# Search among crystals that contain yttrium for a specified maximum zone-centre phonon frequency without LO shift

Which of 10 crystals that contain yttrium has a maximum zone-centre phonon frequency without LO shift of 182.1 cm⁻¹, within 20.0 cm⁻¹? The maximum zone-centre phonon frequency without LO shift is calculated with PBE in SIESTA, one candidate at a time.

Values of the mean nearest-neighbour distance are available for all candidates from earlier calculations. They are set out in the following table.

```
candidate             mean nearest-neighbour distance (Å)
LuYAu2Bi4 (P4mm)                                     3.14
YIr2Si2 (I4/mmm)                                     2.56
YAlAu (half-Heusler)                                 2.86
YTaO4 (P-4m2)                                        2.11
YGaN2 (I4_1/amd)                                     2.08
Y2InN3 (Immm)                                        2.42
YAlO3 (R-3c)                                         1.98
LuYAuOs (F-43m)                                      2.99
YGaN2 (P-6m2)                                        2.20
YPd3Ge (P4mm)                                        2.55
```

For crystals that contain yttrium, a lower maximum zone-centre phonon frequency without LO shift has mostly been found together with a larger mean nearest-neighbour distance in earlier results, and candidates are chosen on this basis. For YTaO4, the first candidate, a maximum zone-centre phonon frequency without LO shift of 642.4 cm⁻¹ is calculated. Since the result is too high, a larger mean nearest-neighbour distance is required. The candidate LuYAuOs (2.99 Å) gives 178.0 cm⁻¹. The target is reached with LuYAuOs, for which 178.0 cm⁻¹ is obtained, after two runs in total.